Target for Rb2CdCl4 (I4/mmm): an electron affinity of 2.83 eV, within 0.01 eV. I vary the thickness of a film with (100) faces and calculate each setting with PBEsol in GPAW. Runs are possible at 5.2, 7.8, 10.4 and 13 Å only, so I have to work with those points.

First run at 7.8 Å: 2.90 eV. Too high, and the direction is unknown after one run. Second run at 10.4 Å: 3.00 eV.

Wrong direction. Next run at 5.2 Å, on the other side: 2.83 eV. That is within the tolerance, so I stop here after three runs.

For reference, here are all the runs, in the order I ran them.

<table>
<tr><th>thickness (Å)</th><th>electron affinity (eV)</th></tr>
<tr><td>7.8</td><td>2.90</td></tr>
<tr><td>10.4</td><td>3.00</td></tr>
<tr><td>5.2</td><td>2.83</td></tr>
</table>